## Maximum zone-centre phonon frequency without LO shift of Rh2O3 (R-3c) as a function of biaxial strain in the (0001) plane

At what biaxial strain in the (0001) plane does the maximum zone-centre phonon frequency without LO shift of Rh2O3 (R-3c) equal 581.49 cm⁻¹ to within 1.00 cm⁻¹? This is determined by PBE calculations in the unnamed plane-wave code. Only the settings -0.8, 0, +0.8 and +1.6 % can be computed.

The search begins at +1.6 %, where the value obtained is 572.06 cm⁻¹. With +0.8 %, the next run gives 580.93 cm⁻¹. This setting was chosen because the first run, made at the outermost available setting, gave a value below the target, which leaves settings on one side only. With this result the target of 581.49 cm⁻¹ is reached within the tolerance, and the search stops.